The aim was to find the biaxial strain in the (100) plane at which the density of HfNiGe2 (Pmn2_1) reached 10.33 g/cm³ within 0.04 g/cm³. This was determined from r2SCAN calculations in VASP. The grid of settings comprised -3, -1.5, 0, +1.5 and +3 % only.

The initial setting was 0 %, giving 9.91 g/cm³. The result was too low. It is known that stretching a crystal usually lowers its density. The search therefore moved to -1.5 %, and this run gave 10.11 g/cm³. According to a linear estimate based on the last two runs, the target lay at about -3.2 %. The next run was therefore made at -3 %, giving 10.31 g/cm³. With this result inside the tolerance, the search ended.

For reference, the runs were collected in the table below, arranged in the sequence in which they were made.

```
strain (%),density (g/cm³)
0,9.91
-1.5,10.11
-3,10.31
```